Finding the biaxial strain in the (0001) plane that gives MgPb2Se3 (P-3m1) the wanted density

This page tracks a search: what biaxial strain in the (0001) plane brings the density of MgPb2Se3 (P-3m1) to 7.35 g/cm³, to within 0.02 g/cm³? The calculations use LDA in CP2K. We can run the calculations only at -2.4, -1.2, 0, +1.2 and +2.4 %.

Our first run uses 0 % and returns 7.52 g/cm³.

So far the result is too high. We know that stretching a crystal usually lowers its density, so the next run uses +2.4 % and gives 7.34 g/cm³.

With this result inside the tolerance, the search is complete.

To hit 7.35 g/cm³ exactly, interpolation between the runs points to about +2.27 %.